### Finding a target minimum direct gap among crystals of space group I-4

Which of 11 crystals of space group I-4 has a minimum direct gap of 1.393 eV, within 0.100 eV? We calculate the minimum direct gap with PBE in VASP, one candidate at a time.

Earlier calculations give the formation energy of each candidate:

| candidate | formation energy (eV/atom) |
|---|---|
| ScZr2TaO8 | -3.2670 |
| WMoPb2O8 | -1.9049 |
| HfSi5N8 | -0.9816 |
| ZrZnCu2S4 | -0.7922 |
| TiSi5N8 | -0.9980 |
| BaSrHfSnO6 | -2.8145 |
| Si5GeN8 | -0.8250 |
| Al2CuAgS4 | -0.7775 |
| ZrSi5N8 | -0.9538 |
| LiIn2CuSe4 | -0.6581 |
| HfTiGe2O8 | -2.3717 |

In crystals of space group I-4, a higher formation energy usually comes with a smaller minimum direct gap, according to earlier results. The search relies on this.

We start with WMoPb2O8. Its minimum direct gap comes out as 3.078 eV.

Since the value is too high, we choose LiIn2CuSe4, whose formation energy is higher at -0.6581 eV/atom. Its result is 0.413 eV.

A linear estimate points to a formation energy of roughly -1.1166 eV/atom. The closest remaining candidate is TiSi5N8, with -0.9980 eV/atom. It yields 2.662 eV.

The linear estimate from the last two results is a formation energy of about -0.8062 eV/atom. The nearest remaining candidate is ZrZnCu2S4, at -0.7922 eV/atom, which gives 1.355 eV.

The value falls within the tolerance, which makes this the crystal the search looks for.